We have 11 crystals with the spinel structure and want the one with a minimum optical phonon frequency of 125 cm⁻¹, allowing 4 cm⁻¹. The minimum optical phonon frequency is calculated with PBEsol in Quantum ESPRESSO 7.5 for one candidate at a time.

Each candidate comes with a known mean atomic mass, shown in this table.

```
candidate  mean atomic mass (u)
Ga2CdS4                    54.3
CaCo2Se4                   67.7
MgGa2O4                    32.5
Na2MoO4                    29.4
Ag2WO4                     66.2
ZnGa2O4                    38.4
Mg2GeO4                    26.5
MgIn2S4                    54.6
Rb2MoO4                    47.3
In2CdO4                    58.0
Mg2SnO4                    33.0
```

For crystals with the spinel structure, a higher mean atomic mass mostly goes with a lower minimum optical phonon frequency, according to earlier results. This helps us decide which candidate to try.

1. For Ga2CdS4, our first candidate, the calculation gives 72 cm⁻¹.
2. Too low. Next is ZnGa2O4, whose mean atomic mass is lower, at 38.4 u. Its result is 127 cm⁻¹.

We are within the tolerance now, so the search stops here with this crystal after two runs.